Search over 14 crystals that contain iridium for a mean nearest-neighbour distance of 2.4806 Å, to within 0.0300 Å. Calculations: r2SCAN in VASP 6.6.1, one crystal at a time.

Each candidate's mean atomic mass, known beforehand, is listed below.

```
candidate           mean atomic mass (u)
CuIrWMo (Pmm2)                       134
Ni6Ir2Si7Ge (Pm)                      63
CoIrMo2 (P3m1)                       111
CuIr3 (Cu3Au type)                   160
NbVIr2O8 (Cmm2)                       55
AlCu6Ir (R-3m)                        75
Ir2RuWO8 (Cmm2)                       66
RhIr3 (Cu3Au type)                   170
Ti4Ni3IrSi4 (Pm)                      56
CuIrMo2 (Pmm2)                       112
Ir7Si2Ge2 (P3m1)                     141
IrRu3 (Pmm2)                         124
IrMo3 (Pm-3n)                        120
TiIr3Ru3Mo (P4mm)                    128
```

Guide for the search: among crystals that contain iridium, the mean atomic mass and the mean nearest-neighbour distance have mostly risen together in earlier results, a higher mean atomic mass going with a larger mean nearest-neighbour distance.

For Ti4Ni3IrSi4, taken first, the calculated mean nearest-neighbour distance is 2.4063 Å. Since the last result is too low, tried Ni6Ir2Si7Ge (a higher mean atomic mass, 63 u) and got 2.3105 Å. The result for Ni6Ir2Si7Ge moved away from the target, against the rule of thumb, so mean atomic mass is not all that counts. Carrying on. Result below target. Next candidate AlCu6Ir, whose mean atomic mass of 75 u is higher. It gives 2.4841 Å. This is the crystal sought (target 2.4806 Å). Search stopped after three runs.